The aim is to find the pressure for which AlSb (zinc blende) has a shortest interatomic distance of 2.697 Å, to within 0.002 Å. Calculations with PBE, carried out in the unnamed code, serve this purpose. Calculations can be performed only at the following settings: -1, 0, 0.3, 0.7, 1.5, 3, 5 and 10 GPa.

The search begins at 5 GPa, where the result is 2.621 Å. It is known that pressure usually brings the atoms closer together. As the value at this stage is too low, the search proceeds to 3 GPa, which gives 2.648 Å.

The last two runs, joined by a straight line, indicate the target at roughly -0.63 GPa. The closest setting that can be used is -1 GPa, where the result is 2.715 Å. A straight line fitted to the last two values meets the target at approximately 0.07 GPa. The run at 0 GPa, the setting closest to this estimate, returns 2.696 Å. The result is therefore close enough to the target of 2.697 Å, and the search ends after four runs.

The complete set of runs is given in the table below, in chronological order.

| pressure (GPa) | shortest distance (Å) |
|---|---|
| 5 | 2.621 |
| 3 | 2.648 |
| -1 | 2.715 |
| 0 | 2.696 |